**Tuning the density of NbC (rock salt) through the biaxial strain in the (001) plane**

I wanted to find the biaxial strain in the (001) plane at which NbC (rock salt) has a density of 7.313 g/cm³ (tolerance 0.010 g/cm³), so I ran CP2K 2026.2 with optB88-vdW at several settings. The settings available to me are 0, +0.8, +1.6 and +2.4 %, and nothing in between.

The first calculation was at +1.6 %. It came out at 7.416 g/cm³.

The last result was too high, and since stretching a crystal usually lowers its density, +2.4 % was the sensible next setting. That run gave 7.320 g/cm³.

This is close enough to 7.313 g/cm³, and the search ended with that run.